This section describes a search for the biaxial strain in the (110) plane that brings the strain normal to the plane of WSi2 (I4/mmm) to 0.5 %, within 0.1 %. All runs use LDA+SOC in the unnamed code. Calculations are available only at the following settings: -3, -1.5, +1.5 and +3 %.

At +3 %, the starting point, the calculation returns −1.0 %. With the value too low, the relation that a crystal that is stretched in a plane usually gets thinner across it determines the side on which to continue. The run at +1.5 % returns −0.5 %. The straight line through the two latest results crosses the target at about −1.5 %. Accordingly, the next run is made at −1.5 %, the closest available setting. It gives 0.5 %. This value agrees with the target of 0.5 % within the tolerance, so no further run is required.